This search examines 11 films with (11-20) faces for a surface energy of 1.72 J/m², with a tolerance of 0.09 J/m². Each candidate is calculated individually with MACE-MPA-0, using MACE.

For each candidate, the mean nearest-neighbour distance is available from earlier calculations. The values are as follows.

```
candidate        crystal structure    film  mean nearest-neighbour distance (Å)
CdPbTe2(11-20)                R-3m   6.6 Å                               2.9799
Li2ZnSi3(11-20)               P3m1   6.1 Å                               2.4872
MgZnO2(11-20)                 R-3m   9.1 Å                               2.0601
VReB4(11-20)                 P-6m2   7.1 Å                               1.8645
In3SbAsP(11-20)               P3m1   6.5 Å                               2.6262
HgZnTe2(11-20)                 R3m  11.1 Å                               2.7033
NbSi3C4(11-20)                P3m1   4.7 Å                               1.8626
Sc3AlN4(11-20)                R-3m   7.8 Å                               2.0798
Al2O3(11-20)                  R-3c   9.6 Å                               1.8372
CsLuS2(11-20)                 R-3m   8.1 Å                               2.8259
Pb3Se2S(11-20)               P-3m1   8.7 Å                               2.8222
```

Earlier results for films with (11-20) faces show that those with a larger mean nearest-neighbour distance mostly have a lower surface energy. This guides the choice of candidates.

For NbSi3C4(11-20), the first candidate, the surface energy comes out as 2.11 J/m². The value is above the target. A larger mean nearest-neighbour distance is therefore sought, and MgZnO2(11-20) (2.0601 Å) is calculated next, giving 1.67 J/m². It is thus the crystal that was sought, and the search ends here.